# La4TeS3O4 (Cm): setting the density by biaxial strain in the (100) plane

We look for the biaxial strain in the (100) plane that brings the density of La4TeS3O4 (Cm) to 5.75 g/cm³ (tolerance 0.01 g/cm³), calculating with PET-MAD-S 1.6 in UPET. The calculations can be run at -1, -0.5, 0, +0.5 and +1 % and at no other settings.

At 0 %, the calculation gives 5.72 g/cm³.

Stretching a crystal usually lowers its density. With the value so far too low, the search continues at -0.5 %, which yields 5.75 g/cm³.

The result lies within the tolerance, and the search ends after two runs.